We look for the biaxial strain in the (0001) plane that brings the volume per atom of AgAuB2C2 (P-3m1) to 10.854 Å³ (tolerance 0.020 Å³), calculating with rev-vdW-DF2 in VASP 6.6.1. Calculations can be done at -3, -2, -1 and 0 % and at no other setting.

At 0 %, the result is 11.116 Å³.

So far the result is too high. We know that stretching a crystal usually gives it more volume. That points to -1 %, which gives 10.993 Å³.

Drawing a straight line through the last two results gives roughly -2.1 %. The nearest setting we can use is -2 %, and it gives 10.857 Å³.

This meets the target, and we stop.